Target: a maximum zone-centre phonon frequency without LO shift of 566.63 cm⁻¹, within 4.00 cm⁻¹. Candidates: 14 crystals of space group R-3m that contain sulfur. Method: PET-MAD-S 1.6 in UPET, one calculation per candidate. Each candidate's volume per atom is available from earlier work, summarised here:

```
candidate  volume per atom (Å³)
Al2CS                      11.9
Zn5TeS4                    17.5
LuAgS2                     20.7
PtSn3S8                    23.0
CdPbS2                     23.3
MgAu4S6                    26.2
Mg2SeS                     19.1
CdSn3S4                    23.5
ZnPbS2                     21.0
Pb5SeS4                    27.3
SrMgS2                     22.3
Sc2GeS                     19.5
Hf3PtS8                    22.3
ZnPb3S4                    23.8
```

Previous results for crystals of space group R-3m that contain sulfur point to a simple pattern. Where the volume per atom is larger, the maximum zone-centre phonon frequency without LO shift is mostly lower, and the search follows that. Candidate one is MgAu4S6, and it gives 338.80 cm⁻¹. That is too low, so a crystal with a smaller volume per atom is next: Zn5TeS4, whose volume per atom is 17.5 Å³. It gives 294.55 cm⁻¹. Here the rule of thumb fails: Zn5TeS4 lands further from the target. Volume per atom is clearly only part of the picture. The search continues. Since the value falls short, we turn to Al2CS, with a smaller volume per atom of 11.9 Å³. The result is 566.05 cm⁻¹. That matches 566.63 cm⁻¹ closely enough, so this crystal is the one.